Using SIESTA 5.4.2 and vdW-DF-C09, a series of runs was performed on TaNbSb2O10 (Pm) to locate the biaxial strain in the (001) plane at which its minimum direct gap equals 0.690 eV within 0.060 eV. The geometries were taken from an earlier relaxation performed with PBEsol. The setting may take the values -2.4, -1.2, 0, +1.2 and +2.4 % and no others.

The search begins at 0 %, where the result is 1.378 eV.

This is above the target. Since a single run does not show which direction to take, a second run is made at +1.2 %, giving 1.039 eV.

A linear estimate from the last two results places the target near +2.4 %, so the next run is made at +2.4 %, yielding 0.726 eV.

As this lies within the tolerance around the target value, 0.690 eV, the search stops here after three runs.